Target: a minimum direct gap of 1.93 eV for WMoS4 (P-6m2), within 0.01 eV. To get there, the biaxial strain in the (0001) plane is changed and each run is calculated in PySCF 2.15.1 with HSE06. The crystal structures were relaxed beforehand with PBE+D3(BJ). Runs can be done only at -1, -0.5, 0, +0.5 and +1 %.

Run 1, at 0 %, yields 2.01 eV.

With the value above target, the next run goes to +1 % to see the trend. It gives 1.87 eV.

Straight-line estimate: +0.57 %. The run at +0.5 %, nearest to it, yields 1.94 eV.

Target reached, and the search ends after three runs.